Wanted is the biaxial strain in the (001) plane at which the in-plane stress of HfCoIr2Si4 (Pm) comes to -10.3 GPa, give or take 0.9 GPa. The answer comes from calculations with PET-MAD-S 1.6 in UPET 0.3.1. The available settings are limited to -3, -1.5, +1.5 and +3 %.

At +3 %, the first calculation gives 7.2 GPa. So far the value is too high. It is known that more stretching needs more tensile stress. This points to +1.5 % as the next setting. The result is 3.8 GPa. By a straight line through the last two results, the target lies at about -4.7 %. The nearest setting available is -3 %. There the result is -10.4 GPa. This is within the tolerance. The search ends.